**Screening crystals of space group P3_121 that contain oxygen for a target band gap**

One of 12 crystals of space group P3_121 that contain oxygen is wanted whose band gap is 1.677 eV within 0.200 eV. The band gap comes from PBEsol runs in VASP, one crystal per run.

The candidates and their volumes per atom, as obtained in earlier calculations:

```
candidate  volume per atom (Å³)
Ga2O3                    13.299
GaPO4                    12.957
AlBiO4                   15.329
BaHgO2                   19.658
CaLi2SiO4                10.609
TiO2                     19.695
Li2SiPbO4                11.583
AlPO4                    13.200
CO2                       7.171
SrLi2SiO4                11.260
SiO2                     12.897
BaZnO2                   16.755
```

Guide for the choice: in earlier results for crystals of space group P3_121 that contain oxygen, the band gap was mostly smaller where the volume per atom was larger.

Li2SiPbO4 comes first and gives 2.981 eV.

Too high, so next comes a crystal with a larger volume per atom: AlBiO4, at 15.329 Å³. It gives 1.189 eV.

From the last two results, a linear estimate puts the target near a volume per atom of 14.309 Å³. The next candidate is therefore Ga2O3, with 13.299 Å³. It gives 1.681 eV.

The target is met by Ga2O3, at 1.681 eV, found after three runs.